The density of CrCo2Ge (Heusler) was to be brought to 9.247 g/cm³, within 0.030 g/cm³, by choosing the biaxial strain in the (110) plane. Each run used PBEsol in VASP. Runs were possible only at -4.5, -3, -1.5 and 0 %.

A first calculation at 0 % returned 8.892 g/cm³. It is known that stretching a crystal usually lowers its density. Because the current value was too low, -1.5 % was chosen next. It gave 9.060 g/cm³. The last two results, joined by a straight line, pointed to about -3.2 %. The nearest setting was -3 %, which gave 9.236 g/cm³. The tolerance was met at this point, and the search for 9.247 g/cm³ was complete.